## Matching a target work function among films that contain silicon

Among 12 films that contain silicon, one with a work function of 3.82 eV, within 0.04 eV, was sought. Candidates were calculated one after another with PBE, using Quantum ESPRESSO 7.5. The mean nearest-neighbour distance of each candidate, known from earlier calculations, was as follows.

```json
[
  {"candidate": "Co2NiSi6(101)", "crystal structure": "I4/mmm", "film": "7.4 Å", "mean nearest-neighbour distance (Å)": 2.3047},
  {"candidate": "LaScSi(100)", "crystal structure": "I4/mmm", "film": "4.3 Å", "mean nearest-neighbour distance (Å)": 2.8028},
  {"candidate": "TiSiN2(11-20)", "crystal structure": "R-3m", "film": "4.2 Å", "mean nearest-neighbour distance (Å)": 1.9782},
  {"candidate": "Ni2SiGe(010)", "crystal structure": "Pmc2_1", "film": "17.2 Å", "mean nearest-neighbour distance (Å)": 2.3090},
  {"candidate": "Ti2PtRu2Si(001)", "crystal structure": "–", "film": "7 Å, Pt at the surface", "mean nearest-neighbour distance (Å)": 2.4688},
  {"candidate": "ZrTiSi2(010)", "crystal structure": "Pmc2_1", "film": "5.2 Å", "mean nearest-neighbour distance (Å)": 2.5245},
  {"candidate": "Mg2SiSnN4(100)", "crystal structure": "I-4", "film": "7.1 Å", "mean nearest-neighbour distance (Å)": 1.8636},
  {"candidate": "Pd2SiGe(001)", "crystal structure": "P2_1/m", "film": "12.6 Å", "mean nearest-neighbour distance (Å)": 2.4652},
  {"candidate": "WSiGe(010)", "crystal structure": "Cmcm", "film": "12.1 Å", "mean nearest-neighbour distance (Å)": 2.6061},
  {"candidate": "Ti2SiGe(010)", "crystal structure": "C2/m", "film": "3.7 Å", "mean nearest-neighbour distance (Å)": 2.6254},
  {"candidate": "PdRuSi4(11-20)", "crystal structure": "R-3m", "film": "4.0 Å", "mean nearest-neighbour distance (Å)": 2.4184},
  {"candidate": "CoNiSiGe(110)", "crystal structure": "Pmm2", "film": "6.8 Å", "mean nearest-neighbour distance (Å)": 2.3363}
]
```

The choice of candidates followed earlier results for films that contain silicon, in which a larger mean nearest-neighbour distance mostly came with a smaller work function.

1. WSiGe(010) was calculated first. Its work function was 4.29 eV.
2. Too high. The search moved to a larger mean nearest-neighbour distance and chose LaScSi(100), at 2.8028 Å, which gave 2.82 eV.
3. Drawing a straight line through the previous two results pointed to a mean nearest-neighbour distance of about 2.6690 Å. Among those left, Ti2SiGe(010) (2.6254 Å) was closest. Its result was 3.82 eV.

As this crystal met the target of 3.82 eV, it was taken as the result of the search.